# Setting the volume per atom of NaBiS2 (R-3m) by share of Na replaced by Li

Calculations with PBE in GPAW 26.7.0 determine at which share of Na replaced by Li the volume per atom of NaBiS2 (R-3m) reaches 22.62 Å³, to within 0.10 Å³. No setting other than 0, 33.3, 66.7 and 100 % can be run.

The search starts at 100 %, which gives 21.72 Å³. Starting from an end of the range gave a value that was too low. All remaining settings lie on one side, and 33.3 % is next. The result is 23.56 Å³. A straight line through the two latest results meets the target near 67 %, so the next run uses 66.7 % and gives 22.67 Å³. This is within the tolerance, so the search ends.